For Ba3PbO (Pm-3m), which share of Ba replaced by Sr brings the formation energy to -1.525 eV/atom, within 0.004 eV/atom? We calculate it with PBE+D3(BJ), using CP2K. The settings we can actually compute are 0, 33.3, 66.7 and 100 %, and no others.

The first calculation is at 33.3 %, and it gives -1.457 eV/atom. That is too high. One run does not tell us which way to go, so we try 0 % next and get -1.450 eV/atom. That step went the wrong way, so we try 66.7 %, on the other side. It gives -1.477 eV/atom. Good direction, not there yet. Going further to 100 % gives -1.523 eV/atom. This is close enough to -1.525 eV/atom, within the tolerance. The search ends after four runs.